Screening films that contain sulfur by minimum direct gap

Calculations with LDA in SIESTA 5.4.2, made for one candidate at a time, are to find which of 9 films that contain sulfur has a minimum direct gap of 0.87 eV, within 0.08 eV. The table below lists the mean nearest-neighbour distance of each candidate, taken from calculations made earlier.

| candidate | crystal structure | film | mean nearest-neighbour distance (Å) |
|---|---|---|---|
| GaInTeS(100) | Pmn2_1 | 4.1 Å | 2.5743 |
| Y3P3S2O10(100) | – | 10 Å, S at the surface | 1.7226 |
| Al2S3(10-10) | R-3c | 3.5 Å | 2.2810 |
| CdS(110) | zinc blende | 18.5 Å | 2.4771 |
| PbS(001) | rock salt | 8.8 Å | 2.8585 |
| Li2S(11-20) | P6_3/mmc | 5.8 Å | 2.2994 |
| CdHgS2(11-20) | R3m | 6.2 Å | 2.4658 |
| MgZnSeS(11-20) | P3m1 | 4.0 Å | 2.3245 |
| MgCdTeS(11-20) | R3m | 6.5 Å | 2.5027 |

Among films that contain sulfur, a larger mean nearest-neighbour distance has mostly gone together with a smaller minimum direct gap in earlier results, and the choice of candidates follows this trend. The first candidate is Li2S(11-20), whose minimum direct gap comes out as 2.95 eV. Too high a result calls for a larger mean nearest-neighbour distance. The choice falls on PbS(001), whose mean nearest-neighbour distance is 2.8585 Å, and it gives 0.87 eV. The result agrees with 0.87 eV within the tolerance, which identifies this crystal as the one sought.